## Finding the uniaxial strain along z that gives MgTe (wurtzite) a desired pressure

Suppose we need the pressure of MgTe (wurtzite) to be 0.42 GPa, within 0.04 GPa. Calculations with PBE in the unnamed plane-wave code tell us which uniaxial strain along z achieves this. Calculations are available only at the following settings: -3, -2.4, -1.8, -1.2 and -0.6 %.

We begin at -1.8 % and obtain 0.62 GPa. The value so far is too high. Since stretching a crystal lowers the pressure in it, the next setting to try is -0.6 %, which gives 0.20 GPa. From a linear estimate based on the last two runs, the target should be reached near -1.23 %. The closest setting we can use is -1.2 %, and it yields 0.41 GPa. Since this agrees with 0.42 GPa within the tolerance, the search is complete after three runs.